We want to find the biaxial strain in the (0001) plane at which MgSe (wurtzite) has a maximum zone-centre phonon frequency without LO shift of 295.7 cm⁻¹, within 1.0 cm⁻¹. The runs are done with PBEsol in VASP. Keep in mind that calculations are available only at -2, -1, 0, +1 and +2 %, so the answer has to be one of these settings.

The calculation at 0 % comes out at 289.3 cm⁻¹. The value is below the target. With only one point we cannot yet tell the direction, so we try -1 %, which gives 296.2 cm⁻¹.

This is within the tolerance, so the search stops here. For the record, interpolation between the runs places exactly 295.7 cm⁻¹ near -0.93 %.